**Which of the crystals that contain tin meets a target bulk modulus**

Target: a bulk modulus of 194.86 GPa, within 6.00 GPa. Candidates: 8 crystals that contain tin. Method: MACE-MPA-0 in MACE 0.3.16, one calculation per candidate. Here is the volume per atom for each candidate, taken from earlier calculations.

| candidate | structure | volume per atom (Å³) |
|---|---|---|
| MgSnAs2 | I-42d | 28.4 |
| SiGeSn2O8 | Cmmm | 10.6 |
| Ge3Sn4Pb3 | Imm2 | 33.6 |
| SnO2 | Pbca | 13.1 |
| Cu4SiGeSn2O12 | R3 | 10.5 |
| SiGeSn2O8 | Pmmn | 10.7 |
| La4Sn2Pb | I-42d | 33.9 |
| ZnSnS2 | Pm | 24.2 |

The choice is guided by a trend seen earlier for crystals that contain tin: those with a larger volume per atom tend to have a lower bulk modulus.

For the first candidate, Ge3Sn4Pb3, the calculated bulk modulus is 33.01 GPa.

The result is below the target. Moving to a smaller volume per atom, we try SnO2 (13.1 Å³), which gives 152.20 GPa.

Below target. Next is SiGeSn2O8 (Cmmm), chosen for its smaller volume per atom (10.6 Å³), and it gives 206.16 GPa.

The last two results, taken on a straight line, suggest a volume per atom of roughly 11.1 Å³. Nearest to that among the rest is SiGeSn2O8 (Pmmn) (10.7 Å³), giving 192.02 GPa.

This crystal fits the target, and the search ends here.